## Searching crystals of three elements for a target effective hole mass

We screen 16 crystals of three elements for an effective hole mass of 1.27 mₑ, with a tolerance of 0.05 mₑ. Each calculation uses PW91 in GPAW and treats a single candidate. All structures had been relaxed with PBEsol before these calculations. Earlier calculations give the minimum direct gap of each candidate, as listed below.

```
candidate	structure	minimum direct gap (eV)
Al2AsP	R3m	2.24
Cd4SeS3	P-43m	0.92
MgSn3O4	Pm	1.17
Al2SbAs	C222	1.15
LuTaO4	P-4m2	2.67
GaAl3N4	Cm	3.58
LiYTe2	R-3m	2.01
BaZrS3	P3m1	1.51
Zn6Te5Se	C2	1.24
AlGa2N3	P3m1	2.51
GaB2P3	I-4m2	0.60
LaTaO4	P-4m2	2.56
MgSnO2	P2_1/m	2.40
Y5GaN6	P-6m2	1.01
Al5GaN6	P31m	3.84
GaInO3	R3c	1.87
```

Previous results on crystals of three elements indicate that the effective hole mass is mostly larger where the minimum direct gap is larger. The search relies on this trend. Our first candidate, LaTaO4, yields 4.69 mₑ. The value lies above the target, so we move to a smaller minimum direct gap. GaB2P3 has 0.60 eV and gives 0.26 mₑ. By a linear estimate, the target corresponds to a minimum direct gap of about 1.05 eV. Y5GaN6, at 1.01 eV, is the nearest remaining choice. It yields 0.32 mₑ. This falls short of the target. The next candidate has a larger minimum direct gap. We choose LiYTe2, with 2.01 eV, which yields 0.37 mₑ. Since the value is below the target, we try AlGa2N3, with a larger minimum direct gap of 2.51 eV. This gives 0.61 mₑ. The search ends without a match. The results so far and the search rule place the wanted crystal at a minimum direct gap between 2.51 eV and 2.56 eV. No untried candidate has a minimum direct gap in that range. The closest result was that of AlGa2N3, at 0.61 mₑ.